At what strain along [001] under uniaxial stress does the volume per atom of TaC (rock salt) come to 11.22 Å³, to within 0.02 Å³? I looked for it with PBEsol, run in GPAW 26.7.0. The runs are limited to -1.5, 0, +1.5 and +3 %.

At +1.5 %, the first result is 11.09 Å³.

The current value is too low. The relevant fact here is that stretching a crystal usually gives it more volume. Following it, the next setting is +3 %. That run gives 11.22 Å³. This one is within the tolerance. The search is finished.